### Adjusting the biaxial strain in the (10-10) plane to obtain a target band gap for GaCuO2 (R-3m)

To locate the biaxial strain in the (10-10) plane giving a band gap of 5.79 eV (within 0.01 eV) for GaCuO2 (R-3m), a series of r2SCAN50 calculations was run in VASP. The geometries used here were taken from earlier relaxations with HSE06. The grid of settings comprised -0.5, 0, +0.5 and +1 % only.

The initial setting was 0 %, giving 5.85 eV. A second run was needed to determine the direction, because the value was too high. At +1 % it gave 5.72 eV. A linear estimate from the last two runs placed the target near +0.46 %, so the next run was made at +0.5 %, the closest available setting. It gave 5.79 eV. With 5.79 eV at +0.5 %, the target was reached after three runs.